The task is to pick out, from 16 crystals that contain aluminium, a crystal whose minimum direct gap is 2.50 eV within 0.20 eV. Candidates are run one after another with G0W0@PBE in ABINIT. These calculations use geometries relaxed earlier with PBE. The mean atomic mass of each candidate is already known:

| candidate | mean atomic mass (u) |
|---|---|
| Al2BSb2As (P3m1) | 63.87 |
| Sc2AlN3 (P-3m1) | 26.49 |
| AlBPN (P3m1) | 20.69 |
| AlGa2P3 (P3m1) | 43.23 |
| YAlN2 (P4/mmm) | 35.98 |
| AlN (zinc blende) | 20.49 |
| Al2GaAs2P (P3m1) | 50.75 |
| Al3AsP2 (P3m1) | 36.30 |
| AlInP2 (P-4m2) | 50.94 |
| Al2InP3 (P3m1) | 43.62 |
| AlGaInP3 (P3m1) | 50.74 |
| AlGa2AsP2 (P3m1) | 50.55 |
| AlBN2 (P-4m2) | 16.45 |
| Al2InN3 (P-3m1) | 35.13 |
| AlNO4 (I-4) | 17.50 |
| InAlN2 (P4/mmm) | 42.45 |

Earlier results for crystals that contain aluminium show that those with a higher mean atomic mass mostly have a smaller minimum direct gap. Used this to choose the next candidate.

1. Run 1: Al2InN3, with a minimum direct gap of 3.68 eV.
2. Too high, so next a crystal with a higher mean atomic mass: AlGa2P3 (mean atomic mass 43.23 u), which gives 2.51 eV.

This is the crystal sought (target 2.50 eV). Search stopped after two runs.